## Searching among crystals that contain oxygen for a given density of states near the Fermi level

This section searches 12 crystals that contain oxygen for a crystal with a density of states near the Fermi level of 0.429 states/eV per atom, to within 0.020 states/eV per atom. Each candidate in turn is calculated in SIESTA with PBE.

For every candidate the volume per atom is already known from earlier calculations. The table below collects these values.

| candidate | structure | volume per atom (Å³) |
|---|---|---|
| Si2Bi2O | I4/mmm | 31.187 |
| BaSrRu2O6 | Amm2 | 12.986 |
| MgCuO2 | R-3m | 9.843 |
| BaFeO3 | cubic perovskite | 12.420 |
| CuScO2 | P4/mmm | 10.801 |
| V2O5 | I4/mmm | 15.586 |
| Cd4Sb2O | I4/mmm | 23.637 |
| ZnCoO2 | R-3m | 9.816 |
| Ba2TiPbO6 | P4/mmm | 15.004 |
| RuO2 | rutile | 10.655 |
| Ca2TiReO6 | Fm-3m | 12.007 |
| Cu2SO | R-3m | 11.968 |

Among crystals that contain oxygen, a larger volume per atom has mostly gone together with a lower density of states near the Fermi level in earlier results, and the search makes use of this.

The first candidate is Ba2TiPbO6, whose density of states near the Fermi level comes out at 0.080 states/eV per atom.

The result lies below the target. The next candidate therefore has a smaller volume per atom, namely MgCuO2 at 9.843 Å³, and gives 0.778 states/eV per atom.

Fitting a straight line to the last two results gives about 12.424 Å³ as the volume per atom for the target. With 12.420 Å³, BaFeO3 is the nearest candidate left, and it comes out at 0.221 states/eV per atom.

A linear estimate from the two latest results places the target near a volume per atom of 11.458 Å³. Among the remaining candidates, Cu2SO (11.968 Å³) is closest, and its result is 0.532 states/eV per atom.

With the last value too high, Ca2TiReO6 is taken next, as its volume per atom (12.007 Å³) is larger. The calculation yields 0.418 states/eV per atom.

This crystal is the one sought, and the search ends after five runs.